# Target volume per atom for TaW3Mo2 (Cm): a search over the strain along [010] under uniaxial stress

The aim here is to find the strain along [010] under uniaxial stress that gives TaW3Mo2 (Cm) a volume per atom of 16.043 Å³ within 0.009 Å³. All calculations were done with r2SCAN in GPAW. Only -3, -2, -1 and 0 % can be used as settings.

At 0 %, the first calculation yields 16.167 Å³. The value so far is too high. Since stretching a crystal usually gives it more volume, I moved to -1 %, which gave 16.104 Å³. A straight line through the last two runs reaches the target at about -2.0 %. The nearest available setting is -2 %, which gives 16.047 Å³. This falls within the tolerance, which ends the search after three runs.